This page records a search for the biaxial strain in the (10-10) plane that brings the strain normal to the plane of Ti3Nb3Al2C4 (P-3m1) to 1.2 % (tolerance 0.2 %), using SevenNet-l3i5 in SevenNet 0.13.0. Runs are possible at -3, -1.5, +1.5 and +3 % and at no other settings.

Starting at −3 %, I get 2.3 %. The result so far is too high. Since a crystal that is stretched in a plane usually gets thinner across it, I moved to −1.5 %, which gives 1.1 %. This lies within the tolerance, which ends the search after two runs. An interpolation between the runs puts exactly 1.2 % at about −1.62 %.